### Finding the pressure at which SiC (wurtzite) reaches a target lattice parameter c

The question for SiC (wurtzite) is this: at which pressure does its lattice parameter c come to 5.002 Å, within 0.002 Å? Calculations with PBEsol in Quantum ESPRESSO will tell us. The only settings at which we can run the calculation are 0, 2, 4 and 6 GPa.

Starting at 0 GPa, we obtain 5.047 Å. To correct a value that is too high, we use the fact that pressure usually shortens the lattice parameters. It points to 2 GPa as the next setting, for which we find 5.032 Å.

If we draw a straight line through the last two results, it meets the target at roughly 6.0 GPa. We therefore run at 6 GPa, the closest setting available, and obtain 5.003 Å. That falls within the tolerance, so no further runs are needed, and the search is complete after three runs.

The table below collects all of the runs just described, listed in the order in which they were carried out.

```
pressure (GPa)  c (Å)
0               5.047
2               5.032
6               5.003
```